Screening of crystals that contain fluorine for a target transverse speed of sound

Among 11 crystals that contain fluorine, a crystal with a transverse speed of sound of 3.29 km/s within 0.08 km/s is sought. The transverse speed of sound is calculated for one candidate at a time, with PET-MAD-S 1.6 in UPET.

Each candidate is listed below with its known mean atomic mass.

| candidate | structure | mean atomic mass (u) |
|---|---|---|
| NaInF4 | R-3m | 35.63 |
| TaSF2 | P4/mmm | 62.75 |
| Na2BrF | P4/mmm | 36.22 |
| CsTiTlF6 | P3m1 | 55.46 |
| InH2F | P4/mmm | 33.96 |
| K2CaMgF6 | Fm-3m | 25.66 |
| Cu2NF | P-4m2 | 40.02 |
| KYF4 | R-3m | 34.00 |
| Zn3CdF8 | C2/m | 38.38 |
| Na2HF | P4/mmm | 16.50 |
| Cs2SBrF6 | Fm-3m | 49.18 |

The choice is guided by earlier results for crystals that contain fluorine, in which a higher mean atomic mass mostly came with a lower transverse speed of sound.

The search starts with Cs2SBrF6, which gives 1.42 km/s. With the result too low, Na2HF is calculated next, as its mean atomic mass of 16.50 u is lower. The value obtained is 3.61 km/s. A straight-line estimate through the last two results gives a mean atomic mass of about 21.28 u. The nearest remaining candidate, K2CaMgF6 at 25.66 u, yields 3.31 km/s. The crystal sought is thereby found, and no further candidates are examined.